## Selecting among point defects in crystals that contain carbon by their changes in volume per atom

Which of 13 point defects in crystals that contain carbon reaches a change in volume per atom of 1.2 % within 0.2 %? I address this with LDA calculations in the unnamed code, one candidate after another.

The distance to the site's neighbours of each candidate is known from earlier calculations and is listed in the table below.

```json
[
  {"candidate": "Ti5Al2C3", "crystal structure": "R-3m", "defect": "16.7% In", "mean distance to neighbours (Å)": 2.965},
  {"candidate": "TaNb2C3", "crystal structure": "Immm", "defect": "Pb-doped, +2% biaxial strain in the (001) plane, cell of 30 atoms", "mean distance to neighbours (Å)": 2.340},
  {"candidate": "SiC", "crystal structure": "wurtzite", "defect": "N-doped, cell of 36 atoms", "mean distance to neighbours (Å)": 1.894},
  {"candidate": "ZrHfC", "crystal structure": "Pmn2_1", "defect": "W-doped, cell of 24 atoms", "mean distance to neighbours (Å)": 2.123},
  {"candidate": "TiSiC2", "crystal structure": "P3m1", "defect": "P-doped, cell of 48 atoms", "mean distance to neighbours (Å)": 2.271},
  {"candidate": "Ti6C5N", "crystal structure": "C2/m", "defect": "S-doped, cell of 36 atoms", "mean distance to neighbours (Å)": 2.281},
  {"candidate": "Si7SnC8", "crystal structure": "F-43m", "defect": "3.12% As", "mean distance to neighbours (Å)": 2.240},
  {"candidate": "HfTa2C3", "crystal structure": "Immm", "defect": "B-doped, −1.5% biaxial strain in the (001) plane, cell of 30 atoms", "mean distance to neighbours (Å)": 2.238},
  {"candidate": "TiMo3C2N2", "crystal structure": "P-3m1", "defect": "12.5% P", "mean distance to neighbours (Å)": 2.285},
  {"candidate": "Mo2C", "crystal structure": "Pbcn", "defect": "12.5% W", "mean distance to neighbours (Å)": 2.086},
  {"candidate": "Si4Ge2C", "crystal structure": "Cm", "defect": "Co-doped, cell of 28 atoms", "mean distance to neighbours (Å)": 1.845},
  {"candidate": "TaC", "crystal structure": "WC type", "defect": "Mo-doped, cell of 36 atoms", "mean distance to neighbours (Å)": 2.215},
  {"candidate": "Nb2CN", "crystal structure": "R-3m", "defect": "Bi-doped, cell of 28 atoms", "mean distance to neighbours (Å)": 2.342}
]
```

Since earlier results for point defects in crystals that contain carbon mostly pair a larger distance to the site's neighbours with a larger change in volume per atom, I use the distance to the site's neighbours to pick which candidate to try. The first candidate is Co-doped Si4Ge2C, for which I obtain -2.6 %. The value lies below the target, so I select Pb-doped TaNb2C3, with a larger distance to the site's neighbours of 2.340 Å. I find 1.2 %. This crystal is the one sought, as its value is close enough to 1.2 % to meet the tolerance.